At which share of Mg replaced by Cd does the lattice parameter a of Mg3As2 (Pn-3m) come to 6.423 Å, within 0.010 Å? I answered this with calculations using PBE in the unnamed code. Only 0, 16.7, 50, 83.3 and 100 % can be used as settings.

I started at 0 %, which gives 6.216 Å. The value from the first run, taken at an end of the range, was too low. The settings left to try all lie on the same side of it. Of these, 50 % is next, with a result of 6.319 Å. The change was in the right direction but too small. Going further, to 83.3 %, gives 6.418 Å. That is close enough to the target of 6.423 Å, and no further runs were needed.